How to tune the minimum direct gap of ZnO (zinc blende) through the biaxial strain in the (111) plane

We look for the biaxial strain in the (111) plane at which ZnO (zinc blende) has a minimum direct gap of 0.612 eV. A result within 0.010 eV of this counts as a match. All runs use PBE+D3 in CP2K. We cannot choose any setting we like here. The only ones we can run are 0, +1.5, +3 and +4.5 %.

The first run, at +1.5 %, gives 0.570 eV.

The result is lower than we want, but one run cannot tell us the direction to take. We therefore make a second run at +3 %, which gives 0.500 eV.

A linear estimate from the last two runs puts the target at about +0.6 %. The nearest setting we can use is 0 %, which gives 0.636 eV.

The search ends without a matching setting. The target of 0.612 eV lies between the results for 0 % and +1.5 %, which are neighbouring settings, but neither result is within the tolerance. The closer of the two is 0 %, with 0.636 eV. A straight line between the two results would reach the target at about +0.5 %.